The aim here is to find, among 12 crystals of three elements, one with a density of 9.387 g/cm³ to within 0.200 g/cm³. Each candidate is calculated in turn using PBE in Quantum ESPRESSO. The candidates and their known mean atomic mass are as follows.

```
candidate         structure  mean atomic mass (u)
TiSiN                I4_1md                  30.0
BaFe2As2             I4/mmm                  79.8
FeNi2Rh                P3m1                  69.0
RuWN                 P4/nmm                  99.6
NaBiSe2              P4/mmm                  97.5
AlBiO3                  R32                  56.8
MgVO3      cubic perovskite                  24.6
LiBeBi             P6_3/mmc                  75.0
ZrCuN2                 R-3m                  45.7
Hf3TiO8               I-42m                  59.3
CaZn3O4                Amm2                  37.5
TiGeO4                 Cmmm                  30.7
```

Earlier work on crystals of three elements suggests a helpful rule for them: where the mean atomic mass is higher, the density is mostly higher as well. This guides the choice.

Starting with ZrCuN2, the calculation gives 6.811 g/cm³. That is too low, so we turn to a crystal with a higher mean atomic mass: FeNi2Rh, whose mean atomic mass is 69.0 u. It gives 9.404 g/cm³. That makes it the crystal the search was after, and it ends after two runs.